### Finding the strain along [001] under uniaxial stress at which PdPtSiGe (Pmn2_1) reaches a target volume per atom

The task is to find the strain along [001] under uniaxial stress at which PdPtSiGe (Pmn2_1) has a volume per atom of 15.904 Å³, to within 0.007 Å³. Calculations with PBE, performed in VASP 6.6.1, provide the answer. Each run must use one of the following settings: -1, 0, +1 and +2 %.

The first run, at +1 %, gives 15.998 Å³. Because the current value is too high and stretching a crystal usually gives it more volume, the setting is moved accordingly. The run at 0 % gives 15.951 Å³. A linear estimate from the last two runs places the target near -1.0 %. We therefore run at -1 %, the closest setting available, and obtain 15.905 Å³. With this value the target of 15.904 Å³ is met within the tolerance, and the search is finished.